Which of 8 films that contain sulfur has a surface energy of 0.20 J/m², within 0.04 J/m²? Candidates are run in turn with PBE in Quantum ESPRESSO.

The candidates and their mean nearest-neighbour distances, as obtained in earlier calculations, are listed here.

```
candidate,crystal structure,film,mean nearest-neighbour distance (Å)
OsS2(001),Pa-3,5.7 Å,2.28
Cd3Se2S(100),Imm2,8.6 Å,2.56
BaAg2SnS4(001),I222,4.2 Å,2.52
Zr2CS(11-20),P6_3/mmc,8.6 Å,2.34
CdS(110),zinc blende,10.5 Å,2.52
Zn2CdHgS4(11-20),P3m1,6.0 Å,2.37
Pb2TeS(11-20),R-3m,8.9 Å,2.84
MgZn4Se4S(11-20),R3m,4.0 Å,2.38
```

In earlier results for films that contain sulfur, mean nearest-neighbour distances and surface energies mostly moved in opposite directions: a larger mean nearest-neighbour distance, a lower surface energy. This trend guides the selection here. Starting with MgZn4Se4S(11-20), the calculated surface energy is 0.25 J/m². This is too high, so a crystal with a larger mean nearest-neighbour distance is next: BaAg2SnS4(001), with 2.52 Å. It gives 0.25 J/m². Above target. The next candidate, Cd3Se2S(100), has a larger mean nearest-neighbour distance of 2.56 Å and returns 0.28 J/m². The value for Cd3Se2S(100) went the wrong way, which shows that mean nearest-neighbour distance is not all that counts. The search proceeds. Since the result is above target, Pb2TeS(11-20) is chosen for its larger mean nearest-neighbour distance of 2.84 Å. It gives 0.21 J/m². The search ends here with this crystal. Total: four runs.